The mean nearest-neighbour distance of GaBPN (P3m1) was calculated with MACE at the MACE-MPA-0+D3(BJ) level for several values of the biaxial strain in the (0001) plane, until a value of 1.7837 Å was reached within 0.0010 Å. Only the settings 0, +1.2, +2.4 and +3.6 % could be sampled in the calculations.

A value of 1.8087 Å resulted from the initial run at +3.6 %. The value obtained so far was too high. Since stretching a crystal usually moves its atoms apart, the search moved to +1.2 %, which gave 1.7937 Å.

A straight line through the last two runs reaches the target at about −0.4 %. The nearest available setting, 0 %, gave 1.7834 Å. With this value, the target is reproduced within the tolerance, and the search was terminated.